Progress on adjusting share of Ge replaced by Si to bring the band gap of GePbCl6 (P312) to a target value

For GePbCl6 (P312), the task is to tune the share of Ge replaced by Si until the band gap is 2.04 eV, within 0.02 eV. Each setting is calculated with PBE in GPAW. The crystal structures were relaxed beforehand with PBE+D3(BJ), a different method from the one used for these values. Only the settings 0, 33.3, 66.7 and 100 % are available for runs.

The first run, at 33.3 %, gives 2.09 eV. The value is above the target. With only one point we cannot yet see the direction, so the next run was at 100 %, giving 3.34 eV. The last step went the wrong way, so the next run is at 0 %, on the other side. It gives 2.01 eV. The search ends without a match. The target, 2.04 eV, falls between the results for the neighbouring settings 0 % and 33.3 %, and both lie outside the tolerance. We report 0 %, with 2.01 eV, as the closest. A linear interpolation suggests the target would be reached at about 12 %.